The task was to determine the biaxial strain in the (100) plane that brings the mean nearest-neighbour distance of Si3SnO8 (C2/m) to 1.821 Å within 0.001 Å. I used SevenNet-0 in SevenNet for this. The calculations can only be carried out at -0.5, 0, +0.5 and +1 %, so the answer is limited to these settings.

I began at +1 %, which gave 1.826 Å. It is known that stretching a crystal usually moves its atoms apart. As the value was too high, the next run used +0.5 %, and the result was 1.821 Å. With this result the target is met within the tolerance, after two runs.